### Value of the biaxial strain in the (001) plane for a chosen band gap in NaCaAsO4 (Pnma)

Which biaxial strain in the (001) plane gives NaCaAsO4 (Pnma) a band gap of 3.63 eV, within 0.01 eV? Runs with PBE in the unnamed code settle the question. Calculations are available only at the following settings: 0, +1.5, +3 and +4.5 %.

Starting at 0 %, the value comes out as 3.70 eV.

A value that is too high at an extreme setting leaves one direction open. The search moves to +3 %, which gives 3.63 eV.

This is within the tolerance, which ends the search after two runs.